## The mean nearest-neighbour distance of crystals that contain strontium: a search for a target value

Calculations with PET-OMat-S in UPET 0.3.1 are used to identify which of 10 crystals that contain strontium reaches a mean nearest-neighbour distance of 2.04 Å, within 0.05 Å, by taking the candidates one at a time. For each candidate, the mean atomic mass is known in advance, as shown in the following table.

```
candidate                  mean atomic mass (u)
Sr2VGaN4 (P4mm)                           43.99
SrCaZrTiO6 (F-43m)                        36.28
BaSrTi2O6 (Amm2)                          41.67
SrZnO2 (Pnma)                             46.25
Sr4PdPb (Pmn2_1)                         110.68
Sr2ZnBi2 (Ibam)                          131.72
SrZrO3 (P6_3/mmc)                         45.37
CsSrI3 (cubic perovskite)                120.25
SrEuZrHfO6 (F-43m)                        60.53
SrInP (P-6m2)                             77.80
```

Earlier results for crystals that contain strontium show that those with a higher mean atomic mass mostly have a larger mean nearest-neighbour distance as well. This trend guides the choice of which candidate to try next.

For the first candidate, Sr2ZnBi2, the mean nearest-neighbour distance is found to be 3.04 Å. Because the last value is too high, the next candidate should have a lower mean atomic mass. SrEuZrHfO6, at 60.53 u, is chosen and yields 2.24 Å. A straight line through the last two results puts the target at a mean atomic mass of about 42.73 u. Of the candidates left, BaSrTi2O6 comes nearest, at 41.67 u, and it gives 2.06 Å. Because this result meets the target of 2.04 Å within the tolerance, this crystal is the one the search was after.